Reaching a chosen mean nearest-neighbour distance in SiGe3 (P3m1) by adjusting the shear strain between [0001] and [11-20]

Using LAMMPS 22 Jul 2025 at the Tersoff level, we search for the shear strain between [0001] and [11-20] that brings the mean nearest-neighbour distance of SiGe3 (P3m1) to 2.4092 Å within 0.0004 Å. The accessible settings are limited to 0, +2.25, +4.5 and +6.75 %.

Initially, at 0 %, the value is 2.4122 Å.

An initial calculation at the limit of the range gave a value above the target. Only settings in one direction are therefore left, and +2.25 % follows with 2.4094 Å. The result agrees with the target of 2.4092 Å within the tolerance, and the search is complete.